We seek, among 11 crystals that contain phosphorus, a crystal with a maximum zone-centre phonon frequency without LO shift of 347.4 cm⁻¹. A deviation of 5.0 cm⁻¹ is accepted. Each candidate is calculated separately with LDA, using CP2K. The table below gives the bulk modulus of each candidate, taken from earlier calculations.

```
candidate          bulk modulus (GPa)
Al3As2P (P3m1)                     79
Ga4Sb2AsP (I-4)                    67
Al2AsP (P-4m2)                     81
AlIn4AsP4 (Imm2)                   72
GaP (zinc blende)                  90
InB3P4 (P-43m)                    129
ZnPbP2 (I-42d)                     71
ScP (rock salt)                   111
Ga2CuPS2 (I-4m2)                   93
In4Sb2AsP (I-4)                    55
In6As5P (P3m1)                     61
```

Earlier results for crystals that contain phosphorus show a pattern. Those with a higher bulk modulus mostly have a higher maximum zone-centre phonon frequency without LO shift. This guides the choice of candidates.

A first calculation, for Al2AsP, gives a maximum zone-centre phonon frequency without LO shift of 421.3 cm⁻¹.

The result lies above the target. We therefore turn to a crystal with a lower bulk modulus: Ga4Sb2AsP, at 67 GPa. Its value is 349.8 cm⁻¹.

The search is complete after two runs. This is the crystal sought.